## Screening crystals of space group Imm2 for a target formation energy

The question is which of 13 crystals of space group Imm2 has a formation energy of -0.5031 eV/atom, to within 0.1000 eV/atom. The formation energy is calculated for one candidate at a time with MACE-MPA-0 in MACE.

The volume per atom of each candidate is known from earlier calculations:

```
candidate    volume per atom (Å³)
Ta2AlRhO8                  11.114
ZrTiVN3                    10.273
CoNi2Si3Ge3                14.470
SbAsTe2Se                  28.075
TaNb3C4                    11.758
YScGaN3                    12.099
SrAl2SnO6                  10.901
NiPtW                      14.130
Al2InP3                    22.547
In2WB2                     15.155
Co3PtRuSi10                14.033
In3BiAsP                   31.681
SiGeSn                     25.603
```

Previous results suggest that, for crystals of space group Imm2, the formation energy is mostly higher where the volume per atom is larger. Candidates are picked with this in mind.

1. The first candidate is Ta2AlRhO8, and its formation energy comes out as -2.5736 eV/atom.
2. As the result is below the target, the next candidate should have a larger volume per atom. SiGeSn, at 25.603 Å³, comes out at 0.0887 eV/atom.
3. By a linear estimate the target sits at a volume per atom of about 22.382 Å³, so the next candidate is Al2InP3, with 22.547 Å³, the nearest of those left. Result: -0.4890 eV/atom.

This crystal meets the target of -0.5031 eV/atom, so no further candidates need checking.